A density of states near the Fermi level of 1.09 states/eV per atom, within 0.05 states/eV per atom, is to be found among 11 crystals of space group P4/mmm that contain palladium. Calculations with PBEsol in Quantum ESPRESSO are carried out for one candidate at a time. Values of the volume per atom are available from earlier calculations for all candidates and are summarised in the following table.

| candidate | volume per atom (Å³) |
|---|---|
| CoPdSi2 | 12.1 |
| BaPd2Sb2 | 24.8 |
| NiPd | 12.6 |
| AlAuPd6 | 14.7 |
| Ni3Pd | 11.5 |
| Y2InPdPb4 | 24.5 |
| Fe3Co2Pd | 11.7 |
| Co3Pd | 11.6 |
| Mg2ZnPd | 16.1 |
| BaPd2P2 | 20.1 |
| HgPd | 17.0 |

The selection makes use of the observation, from earlier results for crystals of space group P4/mmm that contain palladium, that a larger volume per atom is mostly accompanied by a lower density of states near the Fermi level.

As the first candidate, CoPdSi2 is taken. Its density of states near the Fermi level comes out as 0.63 states/eV per atom. The value is too low. The next candidate is therefore Co3Pd, whose volume per atom is smaller, at 11.6 Å³, and for which 1.12 states/eV per atom is obtained. This crystal is therefore the one that was sought, and the search ends.